Screening crystals that contain selenium for a target band gap

This search looks among 16 crystals that contain selenium for one with a band gap of 0.6 eV, within 0.1 eV. Candidates are calculated one by one with HSE06 in VASP.

The mean atomic mass is known for all candidates. It is listed below.

| candidate | structure | mean atomic mass (u) |
|---|---|---|
| PtSe | rock salt | 137.03 |
| SnSe | rock salt | 98.84 |
| GaSe | P6_3/mmc | 74.35 |
| PbSe | zinc blende | 143.09 |
| MgHgSe2 | P-4m2 | 95.71 |
| MgSe | zinc blende | 51.64 |
| CaSe | zinc blende | 59.52 |
| MgSe | rock salt | 51.64 |
| GeSe2 | fluorite | 76.86 |
| K2Se | antifluorite | 52.39 |
| PbSe | CsCl type | 143.09 |
| CaSe | NiAs type | 59.52 |
| CdSe | CsCl type | 95.69 |
| PbSe | rock salt | 143.09 |
| Sn2TeSe | P4/mmm | 111.00 |
| MgSe | wurtzite | 51.64 |

For crystals that contain selenium, earlier results link the mean atomic mass and the band gap. A higher mean atomic mass mostly means a smaller band gap. The choice of candidates follows this rule. The search begins with CaSe (zinc blende). Its band gap is 4.1 eV. The result is above the target. The next choice is PbSe (CsCl type), with a higher mean atomic mass of 143.09 u. It gives 0.0 eV. A straight line through the last two results puts the target at a mean atomic mass of about 130.86 u. Of the candidates left, PtSe comes nearest, with 137.03 u. It gives 0.0 eV. This is too low, so the next candidate has a lower mean atomic mass: Sn2TeSe, with 111.00 u. It gives 0.2 eV. Since the value is too low, we move to a lower mean atomic mass. The candidate is SnSe (98.84 u), which gives 0.6 eV. This matches the target of 0.6 eV. The search stops with this crystal.